The aim was to find which of 12 crystals of space group R-3m that contain oxygen had a minimum direct gap of 0.723 eV, within 0.100 eV. The minimum direct gap was calculated with PW91 in SIESTA 5.4.2 for one candidate at a time. Earlier calculations had already provided the volume per atom for each candidate, as shown below.

| candidate | volume per atom (Å³) |
|---|---|
| Mg6ZnO7 | 9.804 |
| MgSnO2 | 13.255 |
| LiGaO2 | 9.317 |
| MgZnO2 | 9.919 |
| LiAlO2 | 8.387 |
| AuAsO2 | 14.953 |
| ZrTiO4 | 10.338 |
| AlCuO2 | 10.261 |
| LiRhO2 | 9.768 |
| CuRhO2 | 12.068 |
| ScAuO2 | 14.073 |
| NaTlO2 | 14.273 |

Earlier results for crystals of space group R-3m that contain oxygen showed that those with a larger volume per atom mostly had a smaller minimum direct gap, and this guided the choice of candidates. Starting with MgZnO2, the calculation gave 2.756 eV. Being too high, the result led to the choice of MgSnO2, a crystal with a larger volume per atom of 13.255 Å³, which yielded 1.192 eV. By a linear estimate from the two latest results, the target corresponds to a volume per atom of about 14.255 Å³. The closest remaining candidate, NaTlO2 at 14.273 Å³, yielded 0.669 eV. With this result the search was complete, as the crystal met the target.